Solving for the thickness of a film with (001) faces at which Zn2As3I (C2/c) reaches a target surface energy

The thickness of a film with (001) faces is varied for Zn2As3I (C2/c). The aim is a surface energy of 0.344 J/m², with a tolerance of 0.020 J/m². UPET computes each run with PET-MAD-S 1.6. The available settings are 3.9, 7.7, 11.6 and 15.4 Å. No others can be used.

The search begins at 11.6 Å. This gives 0.800 J/m². This is too high. One run does not show which way to go. A second run at 15.4 Å gives 0.801 J/m².

Wrong direction. The next run is at 7.7 Å, on the other side. It returns 0.795 J/m². The value moved toward the target but fell short of it. We go further, to 3.9 Å. The result is 0.350 J/m². That lies within the tolerance. The search took four runs.